The exercise asked at which biaxial strain in the (110) plane the in-plane stress of BaYAs (I4/mmm) reached 1.8 GPa, within 0.2 GPa. Calculations with PBE in Quantum ESPRESSO 7.5 were used to answer it. The available settings were -2, -1, +1 and +2 %, and no calculations were made between or beyond them.

Starting at +1 %, we found 1.2 GPa. At this stage the value was too low. It is known that more stretching needs more tensile stress. The search therefore continued with +2 %, and the result was 2.2 GPa. We found that the target of 1.8 GPa fell between the results for +1 % and +2 %, which were adjacent settings. Neither was within the tolerance. The best available setting was therefore +2 %, with 2.2 GPa, and a straight line between the two results suggested about +1.6 %.